Finding the biaxial strain in the (0001) plane at which MnWF6 (R-3) has a given strain normal to the plane

Find the biaxial strain in the (0001) plane for which the strain normal to the plane of MnWF6 (R-3) equals -0.794 %, within 0.100 %. The calculations use PBE and run in VASP 6.6.1. Only the following settings can be computed: -1.6, -0.8, +0.8 and +1.6 %.

The first run is at -1.6 %. It gives 0.924 %. We have a value that is too high. It is known that a crystal that is stretched in a plane usually gets thinner across it. This points to +0.8 % as the next setting. That run gives -0.727 %. This is within the tolerance, so the search ends.